Finding the right Young's modulus among crystals that contain silicon

Looking for a Young's modulus of 64.8 GPa within 9.0 GPa among 13 crystals that contain silicon, calculating one candidate at a time with MACE-MPA-0+D3(BJ) in MACE 0.3.16.

Earlier calculations give the volume per atom for all candidates, collected in this table.

| candidate | structure | volume per atom (Å³) |
|---|---|---|
| MgSiO3 | R32 | 8.7 |
| CuSiSbS | R3m | 21.3 |
| Ca6SiGeO2 | Fm-3m | 21.0 |
| Zn4SiGeO8 | I-4 | 12.0 |
| Si2SnCO8 | C2 | 11.9 |
| Ti4Ni4SiGe3 | P-43m | 14.4 |
| Hf3Si3N8 | C2 | 11.5 |
| Si2GeSnO8 | Cmm2 | 9.4 |
| MgSiO3 | C2/m | 9.2 |
| Mg4SiGeO8 | F-43m | 9.9 |
| MgZnSiO4 | I2_12_12_1 | 11.5 |
| SiSn2PbO8 | C2 | 13.8 |
| Si4GeSnO12 | C2 | 13.5 |

For crystals that contain silicon, past results show volume per atom and Young's modulus mostly moving in opposite directions: a larger volume per atom, a lower Young's modulus. That steers the search. The first run is Ti4Ni4SiGe3, giving 187.3 GPa. Since the value exceeds the target, the next candidate is Ca6SiGeO2, whose volume per atom is larger at 21.0 Å³. Its result is 112.6 GPa. The last result is above the target, so the search moves to a larger volume per atom. CuSiSbS, with 21.3 Å³, gives 66.3 GPa. This is the crystal we were looking for, found after three runs.